**Control of uniaxial stress in BaSrO2 (P-6m2) by strain along [11-20] under uniaxial stress**

At which strain along [11-20] under uniaxial stress does the uniaxial stress of BaSrO2 (P-6m2) reach 1.595 GPa, within 0.200 GPa? This is answered by calculations with PET-MAD-S 1.6 in UPET. Calculations are available only at the following settings: -2, -1, +1 and +2 %.

Starting at +1 %, the calculation gives 0.825 GPa. So far the value is too low. It is known that more stretching needs more tensile stress. The search therefore moves to +2 %, with the result 1.647 GPa. The target is reached within the tolerance after two runs, and the search ends here. By interpolation, 1.595 GPa itself corresponds to about +1.94 %.